Here we search for one setting. What pressure brings the lattice parameter c of SnPb2O4 (P4_2/mbc) to 6.3755 Å? We accept any result within 0.0070 Å. The runs use VASP 6.6.1 with PBE. We can only run the calculation at a fixed set of settings. These are 0, 2, 4 and 6 GPa.

Run one, at 0 GPa, gives 6.4808 Å. So far the value is too high. Since pressure usually shortens the lattice parameters, the search moves to 4 GPa. That run gives 6.3802 Å. This is within the tolerance, and the search ends. In total we made two runs.